The goal is to find the biaxial strain in the (001) plane that gives MnPS3 (C2/m) a mean nearest-neighbour distance of 2.1597 Å, within 0.0010 Å. Calculations with rev-vdW-DF2 in VASP are used for this. Results can be computed for -1.6, -0.8, 0, +0.8 and +1.6 %, but not for any other setting.

The first calculation is at 0 %. The result is 2.1493 Å.

So far the result is too low. Since stretching a crystal usually moves its atoms apart, the next setting should be +0.8 %. The run with +0.8 % gives 2.1545 Å.

I drew a straight line through the last two results. It meets the target at about +1.60 %. The nearest setting is +1.6 %, which gives 2.1597 Å.

The result of 2.1597 Å is within the tolerance. So the target is reached at +1.6 %. The search needed three runs.